The aim of this numerical experiment is to find, among 8 crystals of space group P-4m2, one whose mean nearest-neighbour distance is 2.631 Å within 0.030 Å. The mean nearest-neighbour distance is calculated with PBEsol in GPAW 26.7.0, one candidate at a time.

The table below gives the known mean atomic mass of all candidates.

| candidate | mean atomic mass (u) |
|---|---|
| NbSbO4 | 46 |
| NbBiO4 | 61 |
| MgHgS2 | 72 |
| NbAsO4 | 39 |
| SnC3 | 39 |
| MgZnSe2 | 62 |
| MgCdTe2 | 98 |
| Ca2Ge3Pb3 | 115 |

The choice of candidate follows a trend seen in earlier results for crystals of space group P-4m2: where the mean atomic mass is higher, the mean nearest-neighbour distance is mostly larger as well.

As the first candidate we take Ca2Ge3Pb3. Its mean nearest-neighbour distance comes out at 3.199 Å. Because the last result is too high, we move to MgHgS2, whose mean atomic mass of 72 u is lower. The calculation yields 2.473 Å. Because the last result is too low, we move to MgCdTe2, whose mean atomic mass of 98 u is higher. The calculation yields 2.789 Å. The search ends here without a match. Judging from the results so far and the rule that guided the selection, the sought crystal should have a mean atomic mass between 72 u and 98 u, yet none of the untried candidates falls within that interval. The closest result was that of MgHgS2, with 2.473 Å.